The aim is to find the biaxial strain in the (110) plane that gives LaRhGe3 (I4mm) a volume per atom of 20.1 Å³, to within 0.1 Å³. We run calculations with r2SCAN in the unnamed code to find it. The runs are limited to -2.4, -1.2, 0, +1.2 and +2.4 %.

The first run is at 0 %. It gives 19.9 Å³. It is known that stretching a crystal usually gives it more volume. The current value is too low, so the next setting was +1.2 %. This run gave 20.1 Å³. So the target of 20.1 Å³ is met within the tolerance. It took two runs.